Target: a density of 5.17 g/cm³ ± 0.01 g/cm³ for MnZnTeO (P3m1). Runs with PBE in CP2K vary the biaxial strain in the (0001) plane until the target is met. Runs are possible only at -2, -1, 0, +1 and +2 %.

Starting at 0 %, the calculation returns 5.23 g/cm³. Because stretching a crystal usually lowers its density, a value that is too high calls for a step toward +2 %. That run yields 5.11 g/cm³. A straight line through the last two runs reaches the target near +1.0 %. The nearest available setting is +1 %, which gives 5.17 g/cm³. This lies within the tolerance, so the search ends after three runs.